Wanted is the biaxial strain in the (0001) plane at which the density of WMoN2 (P-3m1) comes to 12.24 g/cm³, give or take 0.03 g/cm³. The answer comes from calculations with PBE+rVV10L in VASP 6.6.1. Results can be obtained at 0, +1.2, +2.4 and +3.6 % only.

A first calculation at 0 % yields 12.65 g/cm³. So far the value is too high. It is known that stretching a crystal usually lowers its density. This points to +2.4 % as the next setting. The result is 12.24 g/cm³. This is within the tolerance. The search ends.